# KLaO2 (P6_3/mmc): solving for the pressure at a wanted mean nearest-neighbour distance

For KLaO2 (P6_3/mmc), I searched for the pressure that gives a mean nearest-neighbour distance of 2.455 Å within 0.001 Å, using SevenNet-0 in SevenNet 0.13.0. The setting can only take the values 0, 0.5, 1 and 1.5 GPa.

Starting at 0 GPa gives 2.465 Å. Current result: too high. Pressure usually brings the atoms closer together, so the correction points one way, and 0.5 GPa is the next run. It gives 2.461 Å. Right direction, too short. Going further, to 1 GPa, gives 2.455 Å. This is on target: 2.455 Å at 1 GPa. Total: three runs.